**Data for Hf3N4 (I-43d): density against share of Hf replaced by Zr**

For Hf3N4 (I-43d), the share of Hf replaced by Zr is to be found at which the density equals 8.921 g/cm³ to within 0.200 g/cm³. The question is answered by calculations with PET-OMat-S, using UPET. No settings other than 0, 16.7, 66.7, 83.3 and 100 % were considered in the calculations.

First, a run at 16.7 % is performed, giving 8.332 g/cm³. The result lies below the target. To find the direction, a second run is performed at 66.7 %, which yields 6.252 g/cm³. The last two runs, joined by a straight line, place the target at about 3 %. At 0 %, the nearest setting available, 9.041 g/cm³ is obtained. The target 8.921 g/cm³ is thereby reached within the tolerance, and no further runs were made.